At which biaxial strain in the (100) plane does the minimum direct gap of Si2GeSn3N8 (Pm) come to 1.190 eV, within 0.004 eV? Calculations with PBEsol, run in VASP, are used to settle this. Runs are possible only at the following settings: -0.75, 0, +0.75 and +1.5 %.

The initial run is made at +1.5 % and returns 1.158 eV. With the starting setting at the edge of what is available and its result below the target, the search can only proceed in one direction. It moves to +0.75 %, where the calculation returns 1.190 eV. Since the result falls inside the tolerance, the search is complete after two runs.